Locating the biaxial strain in the (001) plane that yields a desired mean nearest-neighbour distance for GaAlN2 (P-4m2)

At which biaxial strain in the (001) plane does the mean nearest-neighbour distance of GaAlN2 (P-4m2) reach 1.922 Å, within 0.001 Å? We answer this with SCAN calculations in GPAW 26.7.0. Only the settings -2, -1, 0, +1 and +2 % are admissible for the calculations.

The search begins at 0 %, with a result of 1.911 Å. The value obtained so far is too low. It is known that stretching a crystal usually moves its atoms apart, so the search moves to +1 % and obtains 1.917 Å. The last two results, joined by a straight line, meet the target at roughly +1.8 %. At +2 %, the nearest setting, the calculation yields 1.922 Å. The search is complete after three runs, since this value matches the target within the tolerance.

The runs, in the order carried out, are collected in the following table.

| strain (%) | mean nearest-neighbour distance (Å) |
|---|---|
| 0 | 1.911 |
| 1 | 1.917 |
| 2 | 1.922 |